We look for the biaxial strain in the (001) plane at which AlSb (zinc blende) has a band gap of 1.26 eV. A deviation of up to 0.02 eV is accepted. The calculations use PBE in GPAW 26.7.0. The available settings are limited to -3.6, -2.4, -1.2 and 0 %.

The first setting tried is -2.4 %. The calculation gives 1.06 eV. This value is too low. One run does not show which way to go. A second run is therefore made at -3.6 %. It gives 0.95 eV.

The last two runs define a straight line. That line meets the target at about -0.2 %. The next run is at the nearest available setting, 0 %, and gives 1.25 eV. This is within the tolerance of the target. The search stops here.